Finding the biaxial strain in the (001) plane at which HgCdSe2 (P-4m2) reaches a target volume per atom

The question here is at which biaxial strain in the (001) plane the volume per atom of HgCdSe2 (P-4m2) reaches 28.98 Å³, within 0.01 Å³, and we answer it with PBE+D3(BJ) calculations in VASP. Now, runs can be done at -1, -0.5, 0, +0.5 and +1 %, but not at any other setting.

Our opening run at 0 % yields 29.13 Å³. The value so far is too high, and since stretching a crystal usually gives it more volume, the next setting to try is -0.5 %, which gives 29.06 Å³. Drawing a straight line through the last two points puts the target near -1.07 %, so we go to -1 %, the closest available setting, and get 28.99 Å³. That result is within the tolerance, and the search ends.